The question addressed here is at which share of Li replaced by Ag the volume per atom of Li2PdH2 (I4/mmm) reaches 10.233 Å³, within 0.090 Å³. It is answered by r2SCAN calculations in VASP. Calculations can be carried out only at 0, 25, 50, 75 and 100 %.

Starting at 50 %, the calculation returns 10.761 Å³. As the result is too high and its dependence on the setting is not yet known, a second run follows at 0 %, which yields 9.733 Å³. The straight line through the two most recent results meets the target at roughly 24 %. At 25 %, the nearest setting that can be used, the calculation gives 10.261 Å³. The result is within the tolerance, so the search is complete after three runs.